Search among crystals that contain cobalt for a given maximum atomic spin moment

The question is which of 10 crystals that contain cobalt reaches a maximum atomic spin moment of 0.829 μB to within 0.070 μB. Candidates are calculated one after another with MS2 in VASP. The crystal structures had been relaxed beforehand with PBE.

The candidates and their density of states near the Fermi level, as obtained in earlier calculations, are set out below.

```
candidate	DOS within 0.2 eV of the Fermi level (states/eV per atom)
CoPtSiGe (Pmm2)	0.238
Co2BrN (P3m1)	0.993
CoRh (CsCl type)	0.646
AlCo2Ni (P-6m2)	0.700
CoIrSiGe (Pmm2)	0.408
LaCoPO (P4/nmm)	0.257
CoNiRu2Si4 (Pm)	0.204
FeCoNi2B2 (Fmm2)	0.534
InCoAu2Sn (P3m1)	0.531
Co2Ni2SiGe (P3m1)	0.482
```

Within crystals that contain cobalt, the density of states near the Fermi level and the maximum atomic spin moment have so far tended to rise together, those with a higher density of states near the Fermi level mostly having a larger maximum atomic spin moment. This informs the selection. The calculation of FeCoNi2B2, as first candidate, yields 2.367 μB. This is too high, so a crystal with a lower density of states near the Fermi level is taken next: CoNiRu2Si4, with 0.204 states/eV per atom. It gives 0.572 μB. Estimate (straight line through the last two results): density of states near the Fermi level about 0.251 states/eV per atom. Nearest remaining: LaCoPO (0.257 states/eV per atom). Result: 0.580 μB. The result falls short of the target. The next candidate therefore has a higher density of states near the Fermi level: CoIrSiGe (0.408 states/eV per atom), which gives 0.808 μB. The crystal sought has thus been found, and the search is complete.